Which of 13 crystals of space group Pm has a density of 5.63 g/cm³, within 0.20 g/cm³? The density is calculated with MACE-MPA-0+D3(BJ) in MACE, one candidate at a time. For all candidates the mean atomic mass is known beforehand. The table below gives it.

| candidate | mean atomic mass (u) |
|---|---|
| W2SeS3 | 90.47 |
| Al2Ga2AsP3 | 45.16 |
| ZrSi2GeSn2N8 | 40.68 |
| ZnAl2SnN4 | 36.76 |
| MgCd3O4 | 53.19 |
| Na2Sb2Te3Se | 93.91 |
| MgCdSn2O4 | 54.77 |
| AlInSeS | 63.21 |
| NiPtRu2Ge4 | 93.30 |
| Bi2TeSeS | 131.32 |
| Al3SbAs2 | 58.76 |
| Ga2In2As3P | 78.10 |
| ZrHfPb2O6 | 78.01 |

To choose among the candidates, we use what earlier results for crystals of space group Pm show: a higher mean atomic mass mostly comes with a higher density.

We begin with NiPtRu2Ge4. Its density comes out as 10.51 g/cm³.

Since the result lies above the target, we turn to a crystal with a lower mean atomic mass. This is ZnAl2SnN4, at 36.76 u, and it gives 5.04 g/cm³.

A linear estimate through the last two results gives a mean atomic mass of about 42.86 u. Next is ZrSi2GeSn2N8, with 40.68 u, the closest among the remaining candidates. The result is 4.96 g/cm³.

Contrary to the rule of thumb, ZrSi2GeSn2N8 takes the value further from the target. Clearly the mean atomic mass is not the only factor, and we go on. Since the result lies below the target, we turn to a crystal with a higher mean atomic mass. This is MgCd3O4, at 53.19 u, and it gives 5.77 g/cm³.

With this result the search is complete, and this is the crystal that was looked for.